This search concerns 9 crystals of space group Fd-3m, of which one with a minimum direct gap within 0.100 eV of 2.255 eV is to be found. Each candidate is evaluated separately in SIESTA with PBEsol. Prior to these calculations, the structures had been relaxed using PBE. For guidance, the mean atomic mass of every candidate, known in advance, is tabulated below.

```
candidate,mean atomic mass (u)
Ta2Sn2O7,64.7
GeO2,34.9
Ge3N4,39.1
MgMnSe2,59.3
Ta2Pb2O7,80.8
SiO2,20.0
CO2,14.7
SnO2,50.2
Ta2Ge2O7,56.3
```

The choice of candidates is guided by earlier results for crystals of space group Fd-3m, in which a higher mean atomic mass mostly goes with a smaller minimum direct gap. Starting with MgMnSe2, a value of 1.100 eV was obtained. To bring the value up, the next pick had a lower mean atomic mass. It was Ge3N4, whose mean atomic mass was 39.1 u, and the result was 1.823 eV. A straight line through the last two results put the target at a mean atomic mass of about 27.0 u. Of the remaining candidates, SiO2 came nearest (20.0 u) and gave 5.799 eV. Joining the last two results by a straight line, the target corresponds to a mean atomic mass of approximately 37.0 u. The calculation for GeO2, the nearest remaining candidate at 34.9 u, gave 2.279 eV. This crystal reproduces 2.255 eV within the tolerance and is therefore the one that was looked for.